To find out which strain along [100] under uniaxial stress brought the volume per atom of ScNbH2 (Pmmm) to 11.350 Å³ (within 0.007 Å³), I did a series of calculations in SIESTA 5.4.2 with PBEsol. I was limited to runs at 0, +0.8, +1.6 and +2.4 %, so no intermediate settings were tried.

Starting at 0 %, I got 11.298 Å³. The result so far was too low, and stretching a crystal usually gives it more volume. That pointed to +0.8 % as the next setting, which gave 11.347 Å³. With that run inside the tolerance, the search was complete after two runs.